Here the goal is a minimum direct gap of 2.558 eV, to within 0.200 eV, among 11 elemental crystals. I did the calculations one by one with PBE in Quantum ESPRESSO 7.5. The table below lists the mean nearest-neighbour distance of every candidate, as known from earlier calculations.

| candidate | structure | mean nearest-neighbour distance (Å) |
|---|---|---|
| C | Cmcm | 1.53 |
| Si | P4_32_12 | 2.38 |
| Si | diamond | 2.37 |
| S | P3_121 | 2.08 |
| Ge | P4_32_12 | 2.52 |
| Si | C2/m | 2.35 |
| C | diamond | 1.55 |
| C | P4_32_12 | 1.57 |
| Si | I-43m | 2.36 |
| Si | Cmcm | 2.35 |
| C | R-3 | 1.50 |

For elemental crystals, earlier results show that those with a larger mean nearest-neighbour distance mostly have a smaller minimum direct gap, so I used that to guide the choice.

The first candidate is Si (C2/m), and its minimum direct gap comes out as 0.535 eV.

To bring the value up, S is chosen for its smaller mean nearest-neighbour distance (2.08 Å). Result: 2.545 eV.

So this is the crystal I was looking for.